I wanted to know at which pressure the minimum direct gap of HC2 (P2_1/c) would come to 2.48 eV, within 0.01 eV. This was worked out with r2SCAN+D3(BJ) calculations in the unnamed code. Calculations could be done only for the settings 0, 1, 2 and 3 GPa, and no values between or beyond these were available.

A first run was made at 0 GPa. It gave 2.67 eV. Since the first run had been at the end of the available settings and its value was too high, the remaining candidates all lay on one side. Running 1 GPa next gave 2.59 eV.

A straight line through the last two runs reached the target at about 2.4 GPa. The nearest available setting was 2 GPa, which gave 2.53 eV. The last two runs, joined by a straight line, pointed to about 2.8 GPa. Since the nearest available setting was 3 GPa, the run was made there. It gave 2.48 eV. This was within the tolerance of the target, so the search ended.